Selecting from crystals that contain phosphorus by their estimated Vickers hardness

Among 13 crystals that contain phosphorus, which one reaches an estimated Vickers hardness of 7.81 GPa within 0.20 GPa? The estimated Vickers hardness is calculated for a single candidate at a time, using PBEsol in the unnamed code.

The following table summarises what earlier calculations tell us about the formation energy of each candidate.

| candidate | formation energy (eV/atom) |
|---|---|
| Al2Ga3InP6 (C2) | -0.4211 |
| AlGaIn2AsP3 (Cm) | -0.3163 |
| Ga6PN5 (P31m) | -0.4531 |
| Ga5AsP4 (I-4) | -0.3894 |
| AlGa2AsP2 (Imm2) | -0.4200 |
| Al7As6P (R3) | -0.4571 |
| Ga5As4P (Imm2) | -0.3307 |
| In5Sb3P2 (R3m) | -0.0729 |
| AlGaSbP (I-4m2) | -0.2346 |
| AlGa3P2N2 (Cm) | -0.4087 |
| Al5AsP4 (Imm2) | -0.5476 |
| AlGaInP3 (P6_3mc) | -0.3620 |
| In4SbAsP2 (I-42m) | -0.1441 |

Earlier results for crystals that contain phosphorus show that those with a higher formation energy mostly have a lower estimated Vickers hardness, and we use this to guide the choice.

AlGaInP3 goes first, with an estimated Vickers hardness of 6.17 GPa. The result is below the target, so we pick a crystal with a lower formation energy. Ga6PN5, at -0.4531 eV/atom, gives 13.71 GPa. Going by a linear estimate through the last two results, the target lies at a formation energy near -0.3818 eV/atom. Among the remaining crystals, Ga5AsP4 is closest with -0.3894 eV/atom, and it gives 7.71 GPa. So this is the crystal in question, and no further candidates need to be checked.